Search among crystals of two elements for a wanted volume per atom

Among 11 crystals of two elements, we looked for a crystal with a volume per atom of 13.14 Å³, within 0.70 Å³. Each candidate was calculated separately with BLYP+D3(BJ) in VASP.

For all candidates, the mean atomic mass was available in advance, as listed in the following table.

| candidate | structure | mean atomic mass (u) |
|---|---|---|
| TiH2 | I4/mmm | 16.63 |
| PbS | WC type | 119.63 |
| LiIn | Fd-3m | 60.88 |
| MoS2 | R3m | 53.36 |
| CuI | zinc blende | 95.22 |
| LuH2 | fluorite | 59.00 |
| Cd3Ir | Cu3Au type | 132.36 |
| AlHg | zinc blende | 113.79 |
| MgS | rock salt | 28.18 |
| CaSe | zinc blende | 59.52 |
| SiO2 | P4_12_12 | 20.03 |

We used a trend seen in earlier results for crystals of two elements: a higher mean atomic mass mostly went with a larger volume per atom. The search began with AlHg. Its volume per atom was calculated as 27.75 Å³. Because the last result was too high, MoS2, with a lower mean atomic mass of 53.36 u, was calculated next and gave 17.13 Å³. From the last two results, a linear estimate pointed to a mean atomic mass of about 30.66 u. Among the remaining candidates, MgS was closest, with 28.18 u, and its result was 16.77 Å³. Since the value was too high, the next candidate had a lower mean atomic mass. This was TiH2, with a mean atomic mass of 16.63 u, and it gave 6.73 Å³. A linear estimate from the last two results placed the target near a mean atomic mass of 24.00 u. The closest remaining candidate was SiO2 (20.03 u), which gave 13.19 Å³. That result matched 13.14 Å³ within the tolerance, so the search stopped after five runs.